**Target volume per atom of In (I4/mmm): scan over strain along [110] under uniaxial stress**

Calculations with PBEsol in the unnamed plane-wave code were run for In (I4/mmm) to find the strain along [110] under uniaxial stress giving a volume per atom of 25.478 Å³, within 0.010 Å³. Calculations were possible only at -0.8, 0, +0.8 and +1.6 %, so the search was restricted to these settings.

We started at 0 %, which gave 25.552 Å³.

The next setting followed from physics: stretching a crystal usually gives it more volume. As the value was too high, we ran −0.8 %, which gave 25.474 Å³.

This was close enough to the target, and we stopped the search at that point.

An interpolation between the runs gave about −0.759 % as the setting for exactly 25.478 Å³.